The target is a Debye temperature of 359 K, with a tolerance of 10 K, among 10 crystals of three elements. Each candidate is calculated separately with PBEsol in the unnamed plane-wave code.

The volume per atom of each candidate is already known from earlier calculations:

| candidate | structure | volume per atom (Å³) |
|---|---|---|
| MgNi2Ge | Heusler | 12.4 |
| Ga3P2N | Cmc2_1 | 16.7 |
| TaNbC2 | P-4m2 | 13.8 |
| Co2RuMo | P4/mmm | 12.1 |
| VMoC | P3m1 | 11.4 |
| Y4HfN5 | I4/m | 13.6 |
| MgAgSn | half-Heusler | 22.3 |
| TiTaAg2 | P-6m2 | 16.8 |
| AlCd2Cu5 | I4/mmm | 13.7 |
| MgGa2Se4 | I-4 | 24.9 |

For crystals of three elements, earlier results link a larger volume per atom to a lower Debye temperature in most cases. This is used to pick the next candidate.

The search begins with AlCd2Cu5, which gives 316 K.

That is too low, so the next pick has a smaller volume per atom: MgNi2Ge, with 12.4 Å³. It gives 362 K.

That is within the tolerance, so this crystal is the one being looked for.